Which of 10 crystals that contain sulfur has a mean nearest-neighbour distance of 2.5198 Å, within 0.0100 Å? Candidates were calculated one at a time using PBE+D3(BJ) in VASP 6.6.1. The mean atomic mass was known for each candidate in advance:

```
candidate  structure  mean atomic mass (u)
ZrHfV2S8        P2/m                    52
Sn5SeS9           Cm                    64
TaReMo2S8      P-6m2                    68
NiPS3           C2/m                    37
ReWTe3S         P3m1                   131
SnSeS           P3m1                    77
TiReMo2S8       Imm2                    57
ZrTiS4         P-6m2                    45
Sn5Se8S2       P-3m1                    86
Pt2Se3S       P2_1/m                   110
```

The choice was guided by earlier results for crystals that contain sulfur, among which a higher mean atomic mass mostly went with a larger mean nearest-neighbour distance.

Run one was done for NiPS3 and gave 2.1202 Å. To bring the value up, a higher mean atomic mass was needed. Pt2Se3S, at 110 u, was calculated and returned 2.4607 Å. The last two results, joined by a straight line, indicated a mean atomic mass of roughly 123 u. The next candidate was ReWTe3S (131 u), giving 2.6181 Å. Result: no crystal found. The rule used for the search, together with the results obtained, indicated a mean atomic mass between 110 u and 131 u. None of the candidates not yet tried lay within those limits. The closest was Pt2Se3S, at 2.4607 Å. In total, three runs were made.